Which of 12 crystals of three elements has a volume per atom of 15.185 Å³, within 0.600 Å³? The volume per atom is calculated with r2SCAN in the unnamed code, one candidate at a time. The mean atomic mass is already known for every candidate, as listed below.

```
candidate         structure  mean atomic mass (u)
Cd3HgTe4              P-43m                131.03
Sc3Sb2S               P-3m1                 68.41
Zr3HfSe8               Pmmm                 90.33
HfGe5N8                 I-4                 46.69
ZrRu2Si2             I4/mmm                 69.91
AgWO3      cubic perovskite                 67.94
Au2BiCl                 R3m                159.59
Co3PtSi8               C2/m                 49.71
Nb2SeS                 Pmm2                 74.21
Ni8Si7Ge                 Cm                 46.17
NbW2Mo                 Pmmm                139.13
Ti3Nb3Si4              Amm2                 53.47
```

Earlier calculations on crystals of three elements show that the volume per atom mostly increases with the mean atomic mass. This rule, which we apply only to crystals of three elements, guides the choice.

1. A calculation for Co3PtSi8 comes first and yields 13.250 Å³.
2. We are below the target, so we move to Ti3Nb3Si4, with a higher mean atomic mass of 53.47 u. Its result is 15.488 Å³.

That matches the target of 15.185 Å³, and the search is complete.